### Which pressure gives BaAl2SnO6 (P4/mmm) the desired lattice parameter c

For BaAl2SnO6 (P4/mmm), we search for the pressure that gives a lattice parameter c of 7.20 Å within 0.01 Å. The runs use LDA in SIESTA. Calculations are available only at 0, 4, 8 and 12 GPa.

The search begins at 0 GPa, with a result of 7.34 Å. The value so far is too high. Since pressure usually shortens the lattice parameters, the next run uses 8 GPa. It gives 7.25 Å.

A straight line through the last two points meets the target near 12.4 GPa. We take 12 GPa, the nearest setting, which gives 7.21 Å. The target is reached within the tolerance. In total, three runs were made.

Below, the runs appear in the order in which they were carried out.

```
pressure (GPa)	c (Å)
0	7.34
8	7.25
12	7.21
```